We seek the biaxial strain in the (001) plane for which the calculated maximum atomic spin moment of FeCoB2 (I-4m2) equals 1.585 μB within 0.006 μB. All runs use PBE in VASP. Only the settings -2.25, -1.5, -0.75 and 0 % can be computed.

A first calculation at 0 % gives 1.622 μB. An extreme setting was used first, and the value it produced is above the target. Because no setting lies further out, the search proceeds inward to -1.5 %, which gives 1.544 μB. From a linear estimate based on the last two runs, the target should be reached at roughly -0.71 %. The nearest available setting is -0.75 %, so the next run is made there. It gives 1.587 μB. The target is reached within the tolerance after three runs, and the search ends here.

The table below lists all runs described above, in the order in which they were made.

```
strain (%)  max. spin moment of an atom (μB)
0                                      1.622
-1.5                                   1.544
-0.75                                  1.587
```